Step by step: reaching a chosen band gap in WMoS4 (single layer) by changing the biaxial strain in its plane

We want to find the biaxial strain in its plane at which WMoS4 (single layer) has a band gap of 1.542 eV, allowing 0.020 eV either way. Each run is a calculation with WC in FLEUR. Before these calculations, the crystal structures had been relaxed with a different method, PBE. Runs are available at -1.5, -0.75, 0, +0.75 and +1.5 % and at no other settings.

We start at 0 % and get 1.711 eV.

That is too high. With one run we cannot yet tell which way to go, so we try -1.5 % next and get 1.793 eV.

Wrong way. The next run goes to the other side, at +0.75 %, and yields 1.538 eV.

This lies within the tolerance, so we are done.